**Band gap of HfSe2 (CdI2 type) against share of Hf replaced by Zr, aiming for a target value**

Aim: find the share of Hf replaced by Zr at which HfSe2 (CdI2 type) has a band gap of 0.335 eV, within 0.010 eV. The runs use rSCAN in VASP. Before these calculations, all structures were relaxed with PBE+D3(BJ). For reference, the available settings are 0, 25, 50, 75 and 100 %, and no others.

We begin at 100 %, which gives 0.285 eV. Value too low on the first run, at the limit of the range. With only one side left to try, 50 % is the obvious next step. It returns 0.401 eV. The last two runs, joined by a straight line, point to roughly 78 %. Running at 75 %, the nearest available, gives 0.336 eV. Inside the tolerance, so no further runs are needed. Three runs in all.

For the record, every run described above, oldest first:

\begin{tabular}{lr}
\hline
share replaced (\%) & band gap (eV) \\
\hline
100 & 0.285 \\
50 & 0.401 \\
75 & 0.336 \\
\hline
\end{tabular}